### The biaxial strain in the (0001) plane at which HfCr2WN4 (P3m1) reaches a target volume per atom

We determine the biaxial strain in the (0001) plane at which HfCr2WN4 (P3m1) has a volume per atom of 9.55 Å³. The tolerance is 0.02 Å³. Calculations use SevenNet-l3i5 as implemented in SevenNet 0.13.0. Calculations are available only at -3, -2, -1 and 0 %.

We start at 0 %. This gives 9.81 Å³. The current result is too high. It is known that stretching a crystal usually gives it more volume. This points to -1 %, which yields 9.67 Å³. Fitting a straight line to the last two points gives roughly -1.9 %. The nearest setting we can use is -2 %. It returns 9.54 Å³. The target, 9.55 Å³, is thus met within the tolerance. In total the search took three runs.